Finding the biaxial strain in the (110) plane that gives Fe6CoPt (P4/mmm) the wanted density

Using MACE-MPA-0 in MACE, we look for the biaxial strain in the (110) plane at which the density of Fe6CoPt (P4/mmm) equals 9.73 g/cm³ to within 0.02 g/cm³. Keep in mind that calculations are available only at -3, -1.5, 0, +1.5 and +3 %, so the answer has to be one of these settings.

At 0 %, the first calculation yields 9.83 g/cm³.

So far the result is too high. Recall that stretching a crystal usually lowers its density. Following that, we try +1.5 % next and obtain 9.73 g/cm³.

The target is met within the tolerance, and the search is complete.